The volume per atom of Ta5NbPtIr (Pmm2) should reach 17.23 Å³, within 0.05 Å³. The biaxial strain in the (100) plane needed for this is found by PET-MAD-S 1.6 calculations in UPET. Results can be obtained for -1, 0, +1 and +2 %, but not for intermediate or other settings.

Starting at 0 %, the result is 16.91 Å³. The current value is too low, and stretching a crystal usually gives it more volume. The search therefore moves to +1 %, which yields 17.13 Å³.

The step was too small. Going further, to +2 %, gives 17.36 Å³. The target of 17.23 Å³ lies between the results for +1 % and +2 %, which are neighbouring settings, yet neither result is within tolerance. The search ends without a match. The nearest result, 17.13 Å³, comes from +1 %. Linear interpolation places the target at about +1.4 %.

The table lists every run above in the order carried out.

\begin{tabular}{lr}
\hline
strain (\%) & volume per atom (Å³) \\
\hline
0 & 16.91 \\
1 & 17.13 \\
2 & 17.36 \\
\hline
\end{tabular}